## Which of the crystals of space group P-6m2 has the wanted band gap

Among 11 crystals of space group P-6m2, we look for a band gap of 1.18 eV, within 0.10 eV. Calculations with HSE06 in VASP handle one candidate at a time. Each candidate comes with a known mean atomic mass:

| candidate | mean atomic mass (u) |
|---|---|
| Ga2CuAgO4 | 46.9 |
| CsZnAs | 91.1 |
| HgPb5Se2S4 | 126.9 |
| CsZnP | 76.4 |
| TaNbC2 | 74.5 |
| ZnCdO2 | 52.4 |
| Al2CuAgO4 | 36.2 |
| Sc2CuAgO4 | 40.7 |
| Mg5CdO6 | 27.5 |
| Al2SbAs | 62.7 |
| Y2CuAgO4 | 51.7 |

In earlier results for crystals of space group P-6m2, those with a higher mean atomic mass mostly had a smaller band gap. This rule shapes which candidate comes next.

The first calculation is for Al2SbAs. It yields 0.00 eV. That is too low, so the next candidate should have a lower mean atomic mass. The choice is Al2CuAgO4, whose mean atomic mass is 36.2 u. It gives 2.45 eV. Following a straight line through the last two points leads to a mean atomic mass of about 49.9 u. Among the remaining crystals, Y2CuAgO4 is closest, at 51.7 u. It yields 3.44 eV. The guide misleads here. The result for Y2CuAgO4 moved away from the target, showing that the mean atomic mass is not everything. We keep going. Over target, so higher mean atomic mass next. Candidate ZnCdO2, mean atomic mass 52.4 u. Result: 1.17 eV. That result is close enough to the target of 1.18 eV. The search ends with this crystal.